# Screening sheets that contain phosphorus for a chosen electron affinity

We search 9 sheets that contain phosphorus for an electron affinity of 3.68 eV, within 0.04 eV, calculating one candidate after another with PBEsol in Quantum ESPRESSO.

Earlier calculations give the mean nearest-neighbour distance of each candidate. The table below lists them.

| candidate | mean nearest-neighbour distance (Å) |
|---|---|
| PbP | 2.625 |
| AlBP2 | 1.962 |
| GeP | 2.339 |
| P2Te2Se | 2.685 |
| B3P2N | 1.592 |
| BP | 1.848 |
| FePS3 | 2.144 |
| Al2PBr | 2.465 |
| B3PN2 | 1.537 |

We can use what is known for sheets that contain phosphorus. In earlier results, those with a larger mean nearest-neighbour distance mostly had a larger electron affinity, so that is how we pick.

The first calculation, for P2Te2Se, gives an electron affinity of 3.92 eV. Since that is too high, we choose Al2PBr, with a smaller mean nearest-neighbour distance of 2.465 Å, and obtain 4.37 eV. Al2PBr went the wrong way despite its mean nearest-neighbour distance. So mean nearest-neighbour distance alone does not decide it, and the search goes on. Since that is too high, we choose AlBP2, with a smaller mean nearest-neighbour distance of 1.962 Å, and obtain 3.67 eV. That matches the target 3.68 eV within the tolerance, so this is the crystal we wanted.